Which of 15 crystals that contain tungsten has a formation energy of -2.6704 eV/atom, within 0.1000 eV/atom? The formation energy is calculated with optB88-vdW in SIESTA for one candidate at a time.

The mean nearest-neighbour distance of each candidate is known from earlier calculations:

```json
[
  {"candidate": "TiWO5 (I4mm)", "mean nearest-neighbour distance (Å)": 1.8591},
  {"candidate": "WMoN2 (P-3m1)", "mean nearest-neighbour distance (Å)": 2.1904},
  {"candidate": "ReWMoO9 (P3m1)", "mean nearest-neighbour distance (Å)": 1.8891},
  {"candidate": "Ta3NbW4 (Pmmm)", "mean nearest-neighbour distance (Å)": 2.7894},
  {"candidate": "HfWSiGe (P2_1/m)", "mean nearest-neighbour distance (Å)": 2.6008},
  {"candidate": "ZrWO5 (I4mm)", "mean nearest-neighbour distance (Å)": 1.8826},
  {"candidate": "Ta5WC6 (C2/m)", "mean nearest-neighbour distance (Å)": 2.2279},
  {"candidate": "WMoO5 (I4mm)", "mean nearest-neighbour distance (Å)": 1.8802},
  {"candidate": "TaAl2W3Mo2 (C2)", "mean nearest-neighbour distance (Å)": 2.5873},
  {"candidate": "Ta3Nb3W2 (Pmmm)", "mean nearest-neighbour distance (Å)": 2.8300},
  {"candidate": "TaNb2Al2W3 (C2)", "mean nearest-neighbour distance (Å)": 2.6213},
  {"candidate": "ZrWTe2S2 (P-6m2)", "mean nearest-neighbour distance (Å)": 2.7233},
  {"candidate": "WMoTe2S2 (P3m1)", "mean nearest-neighbour distance (Å)": 2.5553},
  {"candidate": "WMoTe4 (Cc)", "mean nearest-neighbour distance (Å)": 2.7675},
  {"candidate": "WMoSi2Ge2 (P4/mmm)", "mean nearest-neighbour distance (Å)": 2.6622}
]
```

Guide for the choice: in earlier results on crystals that contain tungsten, those with a larger mean nearest-neighbour distance mostly had a higher formation energy. Starting with TaAl2W3Mo2, the calculation gives -0.1358 eV/atom. A candidate with a smaller mean nearest-neighbour distance should bring the value down. The next one is TiWO5, whose mean nearest-neighbour distance is 1.8591 Å, and it gives -2.6319 eV/atom. With a target of -2.6704 eV/atom, this crystal meets the criterion, and no further crystals are needed.